We search 11 crystals of three elements for a band gap of 4.219 eV, within 0.200 eV, running HSE06@PBE in GPAW for one candidate at a time. These calculations start from structures that had already been relaxed with PBEsol. For each candidate, the mean atomic mass is known in advance:

| candidate | mean atomic mass (u) |
|---|---|
| Cs2PtI4 (P4/mmm) | 138 |
| ZnPtF6 (R-3) | 47 |
| BaZrO3 (P6_3/mmc) | 55 |
| LiBO2 (I-42d) | 12 |
| Si3GeO8 (P2/m) | 24 |
| AlIn3N4 (P3m1) | 53 |
| In8AsP7 (Cm) | 76 |
| ZnSnN2 (R-3m) | 53 |
| Hf5GeN8 (Pm) | 77 |
| LiAuF6 (R-3) | 40 |
| ZnGeO2 (Cmc2_1) | 43 |

The choice is guided by earlier results for crystals of three elements, where a higher mean atomic mass mostly went along with a smaller band gap.

The first candidate is Cs2PtI4, with a band gap of 2.352 eV.

Because the result is too low, Hf5GeN8 is calculated next. Its mean atomic mass of 77 u is lower, and it yields 2.423 eV.

The result is below the target, which points to a crystal with a lower mean atomic mass. For ZnSnN2, with a mean atomic mass of 53 u, the value obtained is 1.837 eV.

This step, to ZnSnN2, went against the expected trend and away from the target. So the mean atomic mass is only part of the picture, and the search continues. Because the result is too low, Si3GeO8 is calculated next. Its mean atomic mass of 24 u is lower, and it yields 5.901 eV.

Drawing a straight line through the two latest results gives a mean atomic mass of about 36 u. We take LiAuF6, at 40 u the closest of those left, and get 4.338 eV.

That matches the target within the tolerance. This crystal is the one we were looking for.